Calculations with LDA in VASP 6.6.1 are carried out at several settings of share of Bi replaced by Sb in order to determine where the lattice parameter a of InBi (P4/nmm) reaches 4.8420 Å, within 0.0040 Å. The set of admissible settings is restricted to 0, 25, 50, 75 and 100 %.

The first run, at 100 %, gives 4.7628 Å. With the first run placed at the limit of the range and its value below the target, the choice of direction is fixed. The workflow proceeds to 75 %, for which the result is 4.7756 Å. Moving in the same direction as before, the next run is made at 50 %. It gives 4.7926 Å. Since the previous step moved toward the target without reaching it, the setting is advanced to 25 %, where the result is 4.8167 Å. The change was in the correct direction but insufficient. Continuing to 0 % gives 4.8429 Å. This value agrees with the target of 4.8420 Å within the tolerance, so no further run is required.